To find the strain along [010] under uniaxial stress at which BaTeF6 (Fdd2) has a minimum direct gap of 8.201 eV within 0.006 eV, runs at several settings are calculated with GLLB-SC in GPAW 26.7.0. Structural relaxation was done beforehand with r2SCAN, a different method from that of the calculations themselves. Calculations are available only at -2, -1, 0, +1 and +2 %.

At 0 %, the first calculation gives 8.267 eV. The value is too high, and a single run does not tell which direction to take, so a second run follows at -1 %, giving 8.233 eV. On a straight line through the last two runs, the target falls at roughly -1.9 %. The next run is therefore at -2 %, which gives 8.201 eV. The result is within the tolerance, and with that the search is complete after three runs.